Tuning the minimum direct gap of Cd2Ag4GeSnS8 (Pm) by pressure

At which pressure does Cd2Ag4GeSnS8 (Pm) have a minimum direct gap of 0.78 eV, within 0.01 eV? This is determined with BEEF-vdW calculations in VASP 6.6.1. Crystal structures were relaxed beforehand with r2SCAN. The answer must come from runs at 0, 1.5, 3 and 4.5 GPa, since these are the only settings that can be computed.

The first run, at 1.5 GPa, gives 0.69 eV.

This is too low, and one run does not show which direction raises it. A second run at 0 GPa gives 0.65 eV.

A straight-line estimate gives about 4.9 GPa. The nearest setting, 4.5 GPa, yields 0.78 eV.

This is close enough to 0.78 eV. The search is complete.

The table gives every run from the preceding steps, ordered as they were performed.

```json
[
  {"pressure (GPa)": 1.5, "minimum direct gap (eV)": 0.69},
  {"pressure (GPa)": 0, "minimum direct gap (eV)": 0.65},
  {"pressure (GPa)": 4.5, "minimum direct gap (eV)": 0.78}
]
```